To find the biaxial strain in the (0001) plane at which Ba2HN (R-3m) has an elastic constant C33 of 51.68 GPa (within 0.40 GPa), I did a series of PBEsol runs with Quantum ESPRESSO. We can run at -1, -0.5, 0, +0.5 and +1 %, but not at anything in between or beyond those.

The first run, at +0.5 %, gave 53.52 GPa. Too high, then, though from one point there's no telling which way to go. I therefore did a second run at -0.5 %, which came out at 57.58 GPa. A straight line through the last two runs reaches the target at about +0.95 %. The nearest available setting is +1 %, which gave 51.51 GPa. This meets the target of 51.68 GPa. The answer is therefore +1 %, with 51.51 GPa, found in three runs.

In case it's useful, here is the full set of runs, in the order they were done.

```
strain (%)  C33 (GPa)
0.5             53.52
-0.5            57.58
1               51.51
```